Which of 10 crystals of space group R3m has an elastic constant C33 of 444.06 GPa, within 10.00 GPa? The elastic constant C33 was calculated with PET-MAD-S 1.6 in UPET 0.3.1, one candidate at a time. Below, each candidate is listed with its mean nearest-neighbour distance as found in earlier calculations.

| candidate | mean nearest-neighbour distance (Å) |
|---|---|
| ZnCdSe2 | 2.5047 |
| TiMoCN | 2.1193 |
| ZrHf2Ti2N5 | 2.2002 |
| Al3GaInP5 | 2.3809 |
| Hf2Mo2C3N | 2.2056 |
| GaAlSb2 | 2.6661 |
| Ga4BSb3As2 | 2.4172 |
| ZnSnSbAs | 2.5972 |
| CoPdSeO | 2.0719 |
| Mg2AsBr | 2.5492 |

Earlier data on crystals of space group R3m point the way here. Those with a larger mean nearest-neighbour distance mostly show a lower elastic constant C33.

A first calculation for Al3GaInP5 yields an elastic constant C33 of 158.28 GPa. Below the target, so the search turns to a smaller mean nearest-neighbour distance. For CoPdSeO, with a mean nearest-neighbour distance of 2.0719 Å, the result is 441.70 GPa. That settles it. This crystal is the one looked for, after two runs in total.